Calculations with SevenNet-l3i5 in SevenNet are made one candidate at a time to find which of 9 crystals of space group P4mm that contain iron has a Young's modulus of 108.92 GPa, within 6.00 GPa. The table lists the formation energy of the candidates, as obtained in earlier calculations.

```
candidate    formation energy (eV/atom)
Fe2Ag3Pd3                         0.103
CrFeCu2Sb2                        0.178
FeCoPt6                          -0.080
ScNbFeRu                         -0.316
Fe2Co3Pt3                        -0.140
CdFeCoPb                          0.463
Zn2Fe3Co3C2                      -0.057
MnFeNi3Pt3                       -0.133
VFeCu2Sb2                         0.177
```

Among crystals of space group P4mm that contain iron, those with a higher formation energy have mostly had a lower Young's modulus in earlier results, and the search uses this as a guide.

First, VFeCu2Sb2 is calculated. Its Young's modulus is 71.39 GPa. Since the value falls short of the target, a crystal with a lower formation energy is chosen next. This is Fe2Ag3Pd3, at 0.103 eV/atom, which gives 91.79 GPa. A straight line through the last two results puts the target at a formation energy of about 0.041 eV/atom. Of the remaining candidates, Zn2Fe3Co3C2 comes nearest (-0.057 eV/atom) and gives 143.94 GPa. Outcome of the screening: no match. Expected range of formation energy, from the results and the search rule: -0.057 eV/atom to 0.103 eV/atom. Untried candidates in that range: none. Closest computed value: 91.79 GPa, for Fe2Ag3Pd3.